Using PBE in GPAW, we went through 11 films with (010) faces one candidate at a time, looking for one with an ionisation energy of 3.78 eV, within 0.07 eV.

Earlier calculations give the band gap for every candidate, as summarised in the following table.

| candidate | crystal structure | film | band gap (eV) |
|---|---|---|---|
| Ca4LiGaAs4(010) | Cm | 8.5 Å | 0.5 |
| GeSn2Te2Se(010) | P2_1/m | 8.7 Å | 0.6 |
| Cd3Te2Se(010) | Imm2 | 6.9 Å | 1.5 |
| HfTi2Si3C6(010) | Cm | 14.5 Å | 0.5 |
| BiSbO4(010) | Cmmm | 7.4 Å | 1.6 |
| Zn2BeTeS2(010) | Imm2 | 5.9 Å | 0.9 |
| Mg3CdO4(010) | Cm | 5.1 Å | 1.9 |
| Mg3ZnO4(010) | C2/m | 4.5 Å | 0.7 |
| SiGe3Sn2(010) | Cm | 4.3 Å, H-capped | 1.7 |
| Si2Sn(010) | Imm2 | 6.2 Å, H-capped | 1.1 |
| Ti2N2O(010) | Cc | 5.2 Å | 1.6 |

We are guided by earlier results for films with (010) faces, in which a larger band gap mostly came with a higher ionisation energy.

The first candidate is Mg3CdO4(010), with an ionisation energy of 5.44 eV. The result exceeds the target, which points to a smaller band gap. We therefore take Mg3ZnO4(010) (0.7 eV) and obtain 4.33 eV. To bring the result down, we pick a crystal with a smaller band gap, namely Ca4LiGaAs4(010) (0.5 eV), and obtain 3.81 eV. The result falls within the tolerance, so this is the crystal the search was after.